**Targeting a given electron affinity within films with (010) faces**

Which of 10 films with (010) faces has an electron affinity of 2.193 eV within 0.100 eV? To answer this, the electron affinity was calculated candidate by candidate using r2SCAN in VASP 6.6.1. The structures used in these calculations had previously been relaxed with PBEsol. The table below lists the band gap of each candidate as known from earlier calculations.

| candidate | crystal structure | film | band gap (eV) |
|---|---|---|---|
| GaIn2As3(010) | Cc | 6.3 Å | 0.53 |
| LaLuY2O6(010) | – | 8 Å, Lu at the surface | 3.09 |
| ZnCd3Ge4N8(010) | – | 14 Å, Zn at the surface | 1.39 |
| Al3Ga2AsP4(010) | Cm | 7.8 Å | 1.55 |
| LiC(010) | Immm | 7.2 Å | 3.03 |
| TaNbO5(010) | P2_1/m | 9.6 Å | 2.46 |
| Si2GeSnC2(010) | Cm | 3.4 Å | 1.58 |
| ZrHfO4(010) | P2_1/m | 7.1 Å | 4.05 |
| AlGaInAs3(010) | Imm2 | 8.2 Å | 1.27 |
| Ta2O5(010) | – | 13 Å, O at the surface | 1.33 |

Among films with (010) faces, a larger band gap has mostly gone with a smaller electron affinity in earlier results, and the selection was made accordingly. The calculation for LaLuY2O6(010), taken first, yields 1.675 eV. Too low. Moving to a smaller band gap, the next candidate is TaNbO5(010) (2.46 eV), which yields 3.992 eV. From a straight line through the previous two results, the target corresponds to a band gap of about 2.95 eV. LiC(010), at 3.03 eV, is nearest among those left. Its result is 3.397 eV. The search ended without a match. From the results obtained and the selection rule, the target crystal is expected to have a band gap between 3.03 eV and 3.09 eV, but none of the untried candidates falls in this interval. The closest value was obtained for LaLuY2O6(010), at 1.675 eV.